Setting the density of Al7GaN8 (P3m1): a search over biaxial strain in the (0001) plane

Al7GaN8 (P3m1): the biaxial strain in the (0001) plane is sought at which the density equals 3.675 g/cm³ within 0.009 g/cm³. Runs use PBE in VASP. The available settings are limited to -2.25, -1.5, -0.75 and 0 %.

Run 1 at -0.75 % yields 3.611 g/cm³. Current result: too low. Because stretching a crystal usually lowers its density, the search moves to -1.5 %. Result: 3.652 g/cm³.

The last two runs, joined by a straight line, put the target near -1.92 %. The run at -2.25 %, the closest setting available, gives 3.695 g/cm³. Settings -2.25 % and -1.5 % are neighbours, and the target 3.675 g/cm³ falls between their results. Both lie outside the tolerance, so no setting is accepted. -2.25 % comes closest, with 3.695 g/cm³. By linear interpolation the target corresponds to roughly -1.90 %.